Selecting from crystals of space group C2/m that contain sulfur by Debye temperature

One candidate at a time, the Debye temperature of 9 crystals of space group C2/m that contain sulfur is calculated with PBEsol in the unnamed code until one lies within 8.00 K of 416.07 K. Earlier calculations give the volume per atom of each candidate, as listed below.

| candidate | volume per atom (Å³) |
|---|---|
| Cs3LaLu2S6 | 28.3 |
| Mg6Se5S | 19.8 |
| Sc6As2S | 19.7 |
| Y2Si2S7 | 23.7 |
| Mg5SeS4 | 18.0 |
| GaInS3 | 21.0 |
| Al2GaCu3S6 | 18.5 |
| Pb5SeS4 | 26.2 |
| CdPb5S6 | 24.7 |

Guiding the choice is a trend seen in earlier results for crystals of space group C2/m that contain sulfur, where a larger volume per atom mostly goes with a lower Debye temperature.

The search opens with Pb5SeS4, which gives 225.63 K. With the result too low, Sc6As2S is chosen for its smaller volume per atom of 19.7 Å³. It yields 430.17 K. The last two results, joined by a straight line, point to a volume per atom near 20.1 Å³. Next is Mg6Se5S, whose volume per atom of 19.8 Å³ is closest, and it gives 411.25 K. Thus the crystal being looked for is found after three runs.